Objective: a minimum direct gap of 7.151 eV ± 0.040 eV for KF (rock salt), reached by adjusting the pressure. Method: PBEsol, run in Quantum ESPRESSO. Runs can only be made at the following settings: 0, 2.5, 5, 7.5 and 10 GPa.

At 2.5 GPa, the first calculation yields 6.491 eV. The value falls short of the target. To establish which way to go, a run at 5 GPa follows. It gives 6.772 eV.

A straight line through the two latest points meets the target near 8.4 GPa, so 7.5 GPa is chosen. Result: 7.014 eV. By a linear estimate the target lies at about 8.9 GPa. The nearest setting, 10 GPa, is run next and gives 7.232 eV. The target of 7.151 eV lies between the results for 7.5 GPa and 10 GPa, which are neighbouring settings, but neither result falls within tolerance. The closest is 10 GPa, at 7.232 eV. Linear interpolation between the two reaches the target at about 9.1 GPa. The search ends without a matching setting.